The question is which of 13 films that contain oxygen has a work function of 3.441 eV, within 0.100 eV. I answer it by calculating the candidates one after another with PBE in the unnamed plane-wave code. Here are the known values of the mean nearest-neighbour distance for the candidates, taken from earlier calculations.

| candidate | crystal structure | film | mean nearest-neighbour distance (Å) |
|---|---|---|---|
| FeCuSeO(11-20) | P3m1 | 3.5 Å | 2.0052 |
| Sr2NiMoO6(100) | I4/m | 8.4 Å | 1.9895 |
| WO3(11-20) | P6/mmm | 5.0 Å | 1.8232 |
| MgCoCu4O6(100) | – | 8 Å, Mg at the surface | 1.8965 |
| NaCuO2(010) | C2/m | 5.5 Å | 1.9323 |
| WO2(100) | rutile | 12.5 Å | 1.9445 |
| Na2CoRuO4(010) | C2/m | 7.6 Å | 2.0405 |
| Fe2TeO6(001) | P4_2/mnm | 4.5 Å | 1.8840 |
| Ti4O5(100) | I4/m | 6.6 Å | 1.9808 |
| Ba2YCu3O6(101) | P4/mmm | 7.4 Å | 2.0120 |
| Y2BiO2(100) | I4/mmm | 3.9 Å | 2.3715 |
| TiNbO4(100) | I-4m2 | 5.9 Å | 1.9085 |
| IrWO5(110) | Amm2 | 6.8 Å | 1.8115 |

I used a trend from earlier results for films that contain oxygen. Those with a larger mean nearest-neighbour distance mostly have a smaller work function.

The first candidate is NaCuO2(010), with a work function of 5.504 eV.

Above target, so the next candidate is Na2CoRuO4(010), with a larger mean nearest-neighbour distance of 2.0405 Å. It gives 3.392 eV.

This crystal meets the target of 3.441 eV, and I stopped the search here.